Density of TaVCN (P31m) as a function of strain along [11-20] under uniaxial stress

The runs below seek the strain along [11-20] under uniaxial stress at which TaVCN (P31m) has a density of 10.94 g/cm³, within 0.01 g/cm³. All of them were carried out with PBEsol in Quantum ESPRESSO. Runs can be carried out at -1.5, -0.75, 0, +0.75 and +1.5 % and at no other settings.

The first run, at 0 %, gives 10.85 g/cm³.

The result up to here was too low. Given that stretching a crystal usually lowers its density, the appropriate next setting was -1.5 %, and it gave 10.94 g/cm³. With this the search was complete, since the result is within the tolerance.